Which pressure brings the mean nearest-neighbour distance of NiPt2IrSi2 (R-3m) to a set value

The question is which pressure gives NiPt2IrSi2 (R-3m) a mean nearest-neighbour distance of 2.3672 Å, to within 0.0020 Å, and it is answered by PET-MAD-S 1.6 calculations in UPET. Calculations are available only at 0, 2, 4 and 8 GPa, so the answer has to be chosen from among these settings.

We begin at 4 GPa and obtain 2.3863 Å.

As the value we have is too high, we use the fact that pressure usually brings the atoms closer together to decide where to go next. This points to 8 GPa, for which the calculation gives 2.3681 Å. Since this lies within the tolerance of the target value, we stop here, having made two runs in total.